This search finds the strain along [0001] under uniaxial stress that brings the transverse strain of ZnHgS2 (P3m1) to 0.6 %, with a tolerance of 0.1 %. All runs were done with PBE in VASP 6.6.1. Only the settings -1.6, -0.8, +0.8 and +1.6 % can be used here, so any value in between has to be judged from these runs.

Starting at +1.6 %, we obtain -0.5 %. The current value is too low, and a crystal that is stretched in one direction usually shrinks across it. This points to -0.8 % as the next setting. The run gives 0.2 %. Drawing a straight line through the last two results, the target falls at about -2.17 %. The nearest setting we can use is -1.6 %. It gives 0.5 %. That result is close enough to the target, and the search ends.

The table below lists all runs described above, in the order in which they were made.

```
strain (%)  transverse strain (%)
1.6                          -0.5
-0.8                          0.2
-1.6                          0.5
```